At what pressure does the mean nearest-neighbour distance of GaInO3 (R-3) reach 1.962 Å, within 0.002 Å? Calculations with PBEsol in VASP are used to answer this. The available runs are limited to the settings 0, 4, 8 and 16 GPa.

The first calculation, at 0 GPa, yields 1.988 Å. Given that pressure usually brings the atoms closer together, a value that is too high points towards 4 GPa. The run at that setting gives 1.975 Å. From the last two runs, a linear estimate puts the target at about 8.0 GPa. At 8 GPa, the nearest setting to this, the result is 1.962 Å. That result lies within the tolerance, and the search is complete.